**Finding the strain along [11-20] under uniaxial stress for a set volume per atom in LiNbO3 (R3c)**

The task is to find the strain along [11-20] under uniaxial stress that brings the volume per atom of LiNbO3 (R3c) to 10.32 Å³, within 0.01 Å³. Each run uses PET-MAD-S 1.6+D3(BJ) in UPET 0.3.1. Only the settings -3, -2, -1 and 0 % are available for this search.

The first run, at 0 %, gives 10.37 Å³.

So far the result is too high, and stretching a crystal usually gives it more volume. The next run therefore uses −2 % and yields 10.26 Å³.

The last two runs, joined by a straight line, point to about −0.9 %. The search takes −1 %, the nearest available, and obtains 10.32 Å³.

This meets the target of 10.32 Å³ within the tolerance, so no further run follows.